Finding the strain along [001] under uniaxial stress that gives GaSb (zinc blende) its target Poisson's ratio

We want the strain along [001] under uniaxial stress at which the Poisson's ratio of GaSb (zinc blende) comes to 0.2591, give or take 0.0004, and we are finding it with PBEsol in Quantum ESPRESSO 7.5. The available settings are -3, -2, -1 and 0 %, and nothing in between can be run.

The first run, at 0 %, gives 0.2494. A value that is too low from the very end of the range narrows things down to one side. Our next run therefore used −2 %, and it returned 0.2583. Right direction, not far enough yet. Going on to −3 %, we get 0.2592. This meets the target: −3 % gives 0.2592, after three runs.